Which of 12 crystals that contain calcium has a volume per atom of 11.1 Å³, within 0.6 Å³? The volume per atom is calculated with MACE-MPA-0 in MACE 0.3.16, one candidate at a time. The table below gives the mean atomic mass of each candidate, known in advance.

```
candidate   structure  mean atomic mass (u)
CaFe2P2        I4/mmm                    43
K2Ca2SbAs        P4mm                    59
Ca3SiSe          P3m1                    45
Ca3SiO          Pm-3m                    33
CaAuAs       P6_3/mmc                   104
CaZn5CdPt5       P3m1                   121
SrCaZrMnO6       Pmmm                    37
Ca2LaNbO6      P4/mmm                    41
BaCaNb2O6        Imm2                    46
Ca4PdO6          R-3c                    33
CaZrAu2Se4      I-4m2                   105
Ca2AlRuO6       Fm-3m                    30
```

For crystals that contain calcium, earlier results show that the volume per atom is mostly larger where the mean atomic mass is higher. This helps in choosing which candidate to try.

The first candidate is CaFe2P2. Its volume per atom comes out as 14.8 Å³. Too high. The search moves to a lower mean atomic mass and takes Ca2AlRuO6 (30 u). Its result is 11.2 Å³. This is the crystal the search was aiming for.